## Strain along [0001] under uniaxial stress as a handle on the transverse strain of RbCa4AsO3 (P-6m2)

We look for the strain along [0001] under uniaxial stress that gives RbCa4AsO3 (P-6m2) a transverse strain of 0.15 %, within 0.02 %, using PBE calculations in CP2K 2026.2. You may choose from -1.6, -0.8, +0.8 and +1.6 %, and no other settings are possible.

Starting at +1.6 %, the result is -0.14 %. So far the result is too low, and it is known that a crystal that is stretched in one direction usually shrinks across it. The search therefore continues with -0.8 % and obtains 0.08 %. Taking a straight line through the last two points, the target falls at about -1.56 %. Running at the nearest setting, -1.6 %, gives 0.16 %. Since this is within the tolerance, no further runs are needed. In total the search took three runs.